At which share of Zr replaced by Hf does the Young's modulus of ZrN (rock salt) reach 339.44 GPa, within 3.00 GPa? We answered this with calculations using PET-OMAD-S in UPET 0.3.1. Calculations are available only at 0, 25, 50, 75 and 100 %, so the answer is limited to these settings.

The first run, at 25 %, gives 356.34 GPa.

As the result is too high and the direction is not yet known, a second run at 0 % followed, giving 339.08 GPa.

With this the target of 339.44 GPa is met within the tolerance, and the search is complete.

Between the runs, an interpolation places the exact value of 339.44 GPa at roughly 0.5 %.